This experiment searches 14 films with (0001) faces for an ionisation energy of 6.46 eV, with a tolerance of 0.20 eV. The ionisation energy of each candidate is obtained separately with PBE in GPAW.

The candidates and their mean nearest-neighbour distance, as obtained in earlier calculations, are set out below.

| candidate | crystal structure | film | mean nearest-neighbour distance (Å) |
|---|---|---|---|
| Cu6Ag2SeO3(0001) | – | 12 Å, Se at the surface | 1.98 |
| AlP(0001) | R-3m | 6.6 Å | 2.26 |
| Ge5S4O6(0001) | – | 10 Å, S at the surface | 1.89 |
| Na3P(0001) | P6_3/mmc | 8.8 Å | 2.91 |
| NaMo3Se3(0001) | P6_3/m | 4.5 Å | 2.64 |
| Al2O3(0001) | R-3c | 4.4 Å | 1.76 |
| Cu3AgO2(0001) | – | 12 Å, O at the surface | 1.93 |
| Si2SeO3(0001) | – | 7 Å, Se at the surface | 1.71 |
| K3P(0001) | P6_3/mmc | 10.1 Å | 3.36 |
| Rb3Bi(0001) | P6_3/mmc | 5.8 Å | 3.87 |
| Li3Bi(0001) | P6_3/mmc | 4.3 Å | 2.68 |
| SiO2(0001) | – | 7 Å, O at the surface | 1.60 |
| In2O3(0001) | R-3c | 9.8 Å | 2.10 |
| SnO2(0001) | P3_221 | 6.4 Å | 2.00 |

Among films with (0001) faces, earlier calculations indicate that a larger mean nearest-neighbour distance usually goes with a lower ionisation energy, and the search is guided accordingly. First to be calculated is Cu3AgO2(0001), with 5.36 eV. The result falls short of the target. The next candidate therefore has a smaller mean nearest-neighbour distance: SiO2(0001) (1.60 Å), which gives 8.43 eV. Joining the two latest results by a straight line places the target near a mean nearest-neighbour distance of 1.81 Å. Al2O3(0001), with 1.76 Å, is the nearest remaining candidate and yields 5.56 eV. On a linear estimate the target corresponds to a mean nearest-neighbour distance of about 1.71 Å. Among those left, Si2SeO3(0001) lies closest with 1.71 Å. Its result is 6.41 eV. This crystal meets the target of 6.46 eV, which concludes the search after four runs.